**Share of Ni replaced by Cu and the lattice parameter a of LaNi5 (P6/mmm)**

PBEsol calculations in VASP locate the share of Ni replaced by Cu that gives LaNi5 (P6/mmm) a lattice parameter a of 4.91 Å, within 0.01 Å. We can run calculations only at 0, 40, 60, 80 and 100 %.

At 60 %, the first run yields 5.05 Å. With the value too high and only one run done, we test 80 % to find the direction. It returns 5.08 Å. That moves away from the target, so we switch to 0 % on the other side and get 4.91 Å. This is close enough to 4.91 Å to meet the tolerance, so no further runs follow.